## Selecting from crystals that contain phosphorus by effective hole mass

Of 14 crystals that contain phosphorus, the aim was to identify one with an effective hole mass of 0.222 mₑ, to within 0.030 mₑ. The effective hole mass was obtained with PBE+D4 in CP2K 2026.2, candidate by candidate. Before the search, the minimum direct gap of every candidate was available from earlier work, and these values were tabulated as follows.

| candidate | structure | minimum direct gap (eV) |
|---|---|---|
| SbPO4 | P2_1/m | 4.064 |
| InP | wurtzite | 0.607 |
| GaBP2 | R3m | 1.233 |
| AlP | wurtzite | 2.496 |
| GaP | R-3m | 1.181 |
| CuPH2O2 | C2/m | 1.138 |
| Al5In2Sb5P2 | Cm | 0.411 |
| SrZnPF | P4/nmm | 0.883 |
| In5AsP4 | I-4m2 | 0.334 |
| BP | zinc blende | 3.467 |
| AlGa2Sb2P | I-4m2 | 0.554 |
| AlGa2In3P6 | P31m | 0.953 |
| Al2AsP | R3m | 2.250 |
| AlGa2As2P | I-4m2 | 1.290 |

In selecting candidates, I relied on the trend found earlier for crystals that contain phosphorus: those with a larger minimum direct gap mostly showed a larger effective hole mass. The calculation for InP, the first candidate, gave 0.139 mₑ. The result was too low. A candidate with a larger minimum direct gap was therefore chosen, AlGa2In3P6 at 0.953 eV, and it gave 0.238 mₑ. This crystal therefore matched the target of 0.222 mₑ, and the search was complete after two runs.